Target: minimum direct gap of AlIn3O6 (R3) equal to 2.28 eV (tolerance 0.01 eV). Varied: biaxial strain in the (0001) plane. Method: r2SCAN+rVV10, VASP 6.6.1. Crystal structures were relaxed with PBE before these calculations. No runs are provided outside the set -1.6, -0.8, 0, +0.8 and +1.6 %.

The search starts at -0.8 %, which gives 2.34 eV. Since the result exceeds the target and one run cannot show the trend, +0.8 % is tried next. Result: 2.20 eV. From the last two points, a straight line predicts the target at about -0.11 %. Running at 0 %, the nearest available value, gives 2.28 eV. This is within the tolerance, and the search ends.

The runs described above are listed below in the order in which they were made.

| strain (%) | minimum direct gap (eV) |
|---|---|
| -0.8 | 2.34 |
| 0.8 | 2.20 |
| 0 | 2.28 |